## Worked example: finding the share of Mg replaced by Cd at which MgZnO2 (P3m1) reaches a chosen lattice parameter c

We want the share of Mg replaced by Cd that brings the lattice parameter c of MgZnO2 (P3m1) to 5.633 Å, with a tolerance of 0.030 Å. To find it, we run calculations with r2SCAN+rVV10 in the unnamed code at several settings. Keep in mind that results can be obtained for 0, 33.3, 66.7 and 100 % only, so those are the settings we can check.

We start at 0 %. The result is 5.112 Å.
We began at one end of the range and got a value below the target. The search can only continue in one direction now. Trying 66.7 % gives 5.372 Å.
We moved in the right direction, just not far enough. The next run, at 100 %, gives 5.615 Å.
The result falls within the tolerance, so the search is finished after three runs.